Target: a density of 7.56 g/cm³ for SrCaHf2O6 (P4/mmm), within 0.01 g/cm³, set by pressure. Runs use LDA in VASP. Runs can be performed at 0, 2, 4, 6 and 8 GPa and at no other setting.

Starting at 6 GPa gives 7.49 g/cm³.
Because pressure raises the density, a value that is too low calls for a move to 8 GPa. That setting gives 7.56 g/cm³.
This meets the target within the tolerance, and no further runs are needed.